This search runs through 14 crystals of three elements, one SevenNet-l3i5 calculation in SevenNet at a time, until a bulk modulus of 188.52 GPa, within 8.00 GPa, turns up.

Earlier work has calculated the mean nearest-neighbour distance for all candidates. The table lists them.

```
candidate  structure  mean nearest-neighbour distance (Å)
TiMoC           P3m1                                 2.10
ZrTi3Si4        Pmmm                                 2.66
W2MoSi6         C2/m                                 2.61
TaMoC2          Pmm2                                 2.23
BiSbTe3           Cc                                 2.93
Y4Sb2S3        P-6m2                                 2.84
Al5As3P2         R3m                                 2.41
Si6SnC5         P31m                                 1.85
Fe5Co3Ni2       Cmmm                                 2.48
Ti3Si4Ge2       C222                                 2.55
LaAl2Ni         Cmmm                                 2.65
AlIn4N5         R-3m                                 2.28
Al5In2Sb7      I-4m2                                 2.73
ScNbO4          P2_1                                 2.03
```

In earlier results for crystals of three elements, candidates whose mean nearest-neighbour distance is larger mostly have a bulk modulus that is lower. This guides which one the search tries.

Ti3Si4Ge2 goes first, with a bulk modulus of 139.08 GPa.

The result falls short. The next candidate, AlIn4N5, has a smaller mean nearest-neighbour distance of 2.28 Å and yields 181.36 GPa.

The result meets the target of 188.52 GPa, so this crystal is the answer.